**Matching a wanted density for Ta4V6SiGe (P-3m1) by adjusting the biaxial strain in the (0001) plane**

The task is to find the biaxial strain in the (0001) plane that puts the density of Ta4V6SiGe (P-3m1) at 10.48 g/cm³, with a tolerance of 0.02 g/cm³. We calculate with r2SCAN, using VASP 6.6.1. The available settings are -1, 0, +1 and +2 %. There are no runs at any other setting.

At 0 %, the result is 10.58 g/cm³. We know that stretching a crystal usually lowers its density. With the current value too high, that points to +1 %, and the run there gives 10.47 g/cm³. That is close enough to 10.48 g/cm³, within the tolerance, so the search ends after two runs. Interpolated between the runs, the setting for exactly 10.48 g/cm³ is about +0.91 %.